Biaxial strain in the (001) plane needed for the target volume per atom of Ta3NiSi4 (Pm)

We look for the biaxial strain in the (001) plane at which Ta3NiSi4 (Pm) has a volume per atom of 14.32 Å³, within 0.01 Å³. All runs use PBEsol in VASP 6.6.1. Runs are possible only at -4.5, -3, -1.5 and 0 %.

Run 1 at 0 % gives 14.39 Å³. It is known that stretching a crystal usually gives it more volume. With the value too high, the next setting is -1.5 %, and it gives 14.36 Å³.

A straight line through the last two results meets the target at about -3.5 %, so we run at the nearest available setting, -3 %, and get 14.31 Å³. This is within tolerance of the target, so the search ends.